Among 12 films that contain strontium, a crystal with an ionisation energy of 6.370 eV, within 0.100 eV, was sought. Candidates were calculated one after another with LDA in VASP 6.6.1.

The band gap of each candidate was already known from earlier calculations and is listed below.

```
candidate          crystal structure                     film  band gap (eV)
SrF2(110)                   fluorite                   10.0 Å          5.693
Sr2HfTiO6(100)                  I4/m                    5.5 Å          3.595
Ba2SrS3(001)                       –   9 Å, Ba at the surface          1.724
BaSrCuBrO2(11-20)                R3m                    8.2 Å          1.547
SrAgAs(11-20)               P6_3/mmc                    8.9 Å          0.216
Sr2TiSnO6(100)                  I4/m                    5.5 Å          3.125
SrS(001)                           –   9 Å, Sr at the surface          2.245
SrLiSb(010)                     Pnma                    7.1 Å          1.085
SrO(110)                   rock salt                    7.2 Å          1.960
SrHfN2(11-20)                   R-3m                    8.2 Å          0.358
BaSrTe2(110)                       –  10 Å, Sr at the surface          1.506
Sr3Ca2O5(010)                   C2/m                    3.5 Å          2.118
```

Earlier results for films that contain strontium showed that those with a larger band gap mostly had a higher ionisation energy, and this guided the choice of candidates.

For the first candidate, BaSrTe2(110), the calculation gave an ionisation energy of 4.532 eV.

Since the result was too low, the next candidate was chosen with a larger band gap. This was Sr2HfTiO6(100) (3.595 eV), which gave 5.680 eV.

This was too low, so a crystal with a larger band gap was tried next: SrF2(110), with a band gap of 5.693 eV. It gave 6.758 eV.

The closest value obtained was 6.758 eV, for SrF2(110). The results up to that point, read together with the rule used to choose candidates, indicated that the wanted crystal would have a band gap between 3.595 eV and 5.693 eV. Because no remaining candidate had a band gap within that range, the search was concluded after three runs without a match.